We look for the strain along [010] under uniaxial stress at which Ba2ScTaO6 (Amm2) has a minimum direct gap of 1.688 eV, within 0.007 eV, using PBE in SIESTA. Runs are possible only at the following settings: -0.5, 0, +0.5 and +1 %.

We start at 0 % and obtain 1.757 eV.

Too high so far, and with one point the direction is unknown. The run at +0.5 % gives 1.797 eV.

A linear estimate from the last two runs puts the target near −0.86 %. We run at −0.5 %, the closest setting available, and get 1.689 eV.

That is within the tolerance, which ends the search after three runs.